## Choosing the biaxial strain in the (0001) plane that gives ScFeBi2O6 (R3) a target volume per atom

We search for the biaxial strain in the (0001) plane that gives ScFeBi2O6 (R3) a volume per atom of 13.753 Å³ within 0.020 Å³. The volume per atom is calculated with PET-OMat-S in UPET. Only the settings 0, +0.75, +1.5 and +2.25 % are available for calculation.

Starting at 0 %, the result is 13.464 Å³. The search has so far given a value that is too low. We used the fact that stretching a crystal usually gives it more volume to choose the next setting. That setting is +0.75 %. The result is 13.602 Å³. From a straight line through the last two results, the target lies at about +1.57 %. The next run is at +1.5 % and gives 13.746 Å³. This result matches the target of 13.753 Å³ within the tolerance. The search ends here, after three runs.

The table below summarizes the runs described above in their original sequence.

| strain (%) | volume per atom (Å³) |
|---|---|
| 0 | 13.464 |
| 0.75 | 13.602 |
| 1.5 | 13.746 |